Calculations with r2SCAN in VASP, made one candidate at a time, are used to find which of 9 crystals that contain fluorine reaches a density of 6.776 g/cm³, within 0.100 g/cm³. What we do know beforehand is the mean atomic mass of every candidate, as follows.

\begin{tabular}{lrr}
\hline
candidate & structure & mean atomic mass (u) \\
\hline
CaF2 & Pnma & 26 \\
HfTiF6 & Fm-3m & 43 \\
KBaGeO3F & P-6m2 & 45 \\
K2IrF6 & P-3m1 & 43 \\
Tl3GeF7 & P4/mbm & 74 \\
KAgGeF6 & F-43m & 37 \\
CdF2 & P6\_222 & 50 \\
BaMgBr2F2 & Cm & 60 \\
HfVF6 & Fm-3m & 43 \\
\hline
\end{tabular}

The choice is guided by what earlier results show for crystals that contain fluorine: those with a higher mean atomic mass mostly also have a higher density.

First up is CdF2: its density comes out at 2.584 g/cm³.

That is too low, so the next candidate should have a higher mean atomic mass: Tl3GeF7, with 74 u. It gives 7.245 g/cm³.

To bring the value down, the next choice has a lower mean atomic mass: BaMgBr2F2, at 60 u, giving 4.243 g/cm³.

That brings the search to a close, empty-handed. Both the rule used to pick candidates and the results in hand indicate that the crystal sought would have a mean atomic mass in the range from 60 u to 74 u. There is, though, no candidate yet to be tried within that range. Across all three runs, the nearest figure was 7.245 g/cm³, for Tl3GeF7.